Objective: one of 13 crystals that contain yttrium with an effective electron mass of 0.73 mₑ, to within 0.03 mₑ. Method: r2SCAN in VASP, one candidate per run. All structures had been relaxed with PBEsol prior to these calculations. From earlier calculations, the candidates have the following band gaps:

| candidate | structure | band gap (eV) |
|---|---|---|
| Y4Sc2GaInN8 | Cm | 1.20 |
| LaYAl2O6 | R32 | 5.17 |
| La2YScO6 | Amm2 | 3.82 |
| YScGaN3 | Cm | 2.17 |
| YScAl2N4 | P4/mmm | 0.89 |
| YSc3Ga3N7 | R3m | 1.09 |
| YZnGaO4 | R3m | 2.88 |
| Y2SiGeO7 | C2/m | 5.14 |
| YAlO3 | cubic perovskite | 3.43 |
| YGa2N3 | Cm | 1.59 |
| YScAl2O6 | P4/mmm | 2.21 |
| YSc2In2N5 | R3m | 1.64 |
| LaYGa2O6 | P4/mmm | 3.57 |

Candidates are ordered using a trend found earlier for crystals that contain yttrium, in which a larger band gap mostly goes with a larger effective electron mass.

Initial candidate: La2YScO6, with 1.03 mₑ. Since the result is too high, the next candidate has a smaller band gap. YScAl2O6, with 2.21 eV, gives 0.74 mₑ. This crystal is therefore identified as the one sought, and no further candidates are examined.